A search among crystals that contain scandium for a chosen volume per atom

I searched 13 crystals that contain scandium for a volume per atom of 16.7 Å³, allowing 0.4 Å³. The calculations were made with PBEsol in VASP, one candidate after another.

Below is the mean atomic mass of every candidate, which did not need to be calculated:

```
candidate,mean atomic mass (u)
ScHfSi (P6_3/mmc),83.8
Y2ScAlGa4N8 (P3m1),40.0
Sc2TaNbRu4 (P4/nmm),96.0
Sc4AgRh3 (Im-3m),74.6
MgScTaAs (Pmmn),81.3
ScH2 (fluorite),15.7
Sc2Ge2Te5 (P-3m1),97.0
Sc2GaN3 (Pm),33.6
Sc3In2N5 (I4/mmm),43.5
LaScInN3 (I4mm),56.8
ScTiAl2O6 (R3),24.3
Sc2Al3InN6 (P-3m1),30.8
Sc3Ti2N3O4 (Immm),28.1
```

For crystals that contain scandium, earlier results indicate that the volume per atom is mostly larger where the mean atomic mass is higher. The choice of candidates followed this. The search began with ScHfSi, which gave 18.0 Å³. To bring the value down, the next crystal needed a lower mean atomic mass. I took Sc4AgRh3, with 74.6 u, and the result was 16.9 Å³. This crystal is therefore the one sought, found after two runs.